Calculations with PBEsol in GPAW are used to find the share of F replaced by H at which CaF2 (fluorite) has a mean nearest-neighbour distance of 2.3253 Å, within 0.0008 Å. The workflow accepts 0, 37.5, 50, 87.5 and 100 % as settings and no others.

The initial run is made at 37.5 % and gives 2.3405 Å. The result lies above the target. To find the direction, a second run at 50 % is needed, and it gives 2.3374 Å. The linear estimate from the last two runs is about 99 %. The run at 100 %, the closest available setting, gives 2.3250 Å. This value is close enough to the target, and the search stops here.